Question: at which strain along [11-20] under uniaxial stress does the uniaxial stress of ScAlMgO4 (R3m) reach 2.653 GPa, within 0.300 GPa? We answer it with calculations using SevenNet-l3i5 in SevenNet. The available settings are -1.6, -0.8, +0.8 and +1.6 %. There are no runs at any other setting.

First run, at −1.6 %: −2.992 GPa. We know that more stretching needs more tensile stress. With the current value too low, that points to +0.8 %, and the run there gives 1.385 GPa. A straight line through the last two runs reaches the target at about +1.50 %. The nearest available setting is +1.6 %, which gives 2.708 GPa. That is close enough to 2.653 GPa, within the tolerance, so the search ends after three runs.